Determination of the share of O replaced by S at which LiO (P6_3/mmc) reaches a specified lattice parameter c

The aim is to determine the share of O replaced by S for which LiO (P6_3/mmc) attains a lattice parameter c of 8.5000 Å, within a tolerance of 0.0900 Å. The calculations are carried out in SIESTA 5.4.2 with PBEsol. Calculations are available only at the following settings: 0, 25, 50, 75 and 100 %.

A first calculation at 0 % returns 7.5678 Å. At the extreme setting used first, the value was too low. This leaves only the settings on one side to be tried. The run at 50 % gives 8.4894 Å. This is close enough to the target of 8.5000 Å to satisfy the tolerance. The search therefore ends, having required two runs.